This entry searches 9 crystals of space group I-4 for a volume per atom of 26.945 Å³, within 0.600 Å³. Each candidate is calculated in turn with PBE in the unnamed plane-wave code.

The mean atomic mass of each candidate is already known and listed below.

```
candidate   mean atomic mass (u)
Cu2HgSnS4                  71.83
Fe3P                       49.63
Cd4SiGeO8                  48.45
Ga2HgSe4                   93.70
BPO4                       17.63
ZnHgSiSe4                  87.13
BeCdSn2P4                  60.34
Ag2ReTcO8                  52.25
BaCaHfSnO6                 57.06
```

Earlier data on crystals of space group I-4 link the mean atomic mass to the volume per atom. A higher mean atomic mass there mostly means a larger volume per atom. This directs the search.

1. First candidate: Ag2ReTcO8, with a volume per atom of 14.837 Å³.
2. Below the target. The search turns to Ga2HgSe4, whose mean atomic mass is 93.70 u, a higher value. Its result is 27.121 Å³.

The crystal meets the target. No further candidates are needed.